Target: an effective hole mass of 0.51 mₑ, within 0.01 mₑ, among 10 crystals that contain gallium. Each candidate is calculated in turn with PBEsol+D3(BJ) in GPAW. The crystal structures had been relaxed with a different method, PBE+D3(BJ), before these calculations. Values of band gap from earlier calculations are given for each candidate in the table below.

```
candidate,structure,band gap (eV)
Ga3InS4,P3m1,1.139
Ga6In2Se5S3,P3m1,0.674
GaInSeS,P-6m2,0.565
GaInSeS,R3m,0.679
GaIn3Se2S2,P3m1,0.482
Ga3Se2S,Cm,0.948
Ga4TeSe2S,P3m1,0.507
GaS,P6_3mc,1.442
Al2GaBN4,P-6m2,1.994
Ga4Se3S,Pm,0.854
```

The choice was guided by earlier results for crystals that contain gallium: where the band gap is larger, the effective hole mass is mostly larger as well.

A first calculation, for GaInSeS (P-6m2), gives 0.19 mₑ. To bring the result up, Al2GaBN4 is calculated next, with a larger band gap of 1.994 eV. It gives 0.51 mₑ. The target of 0.51 mₑ is met by this crystal. The search is complete after two runs.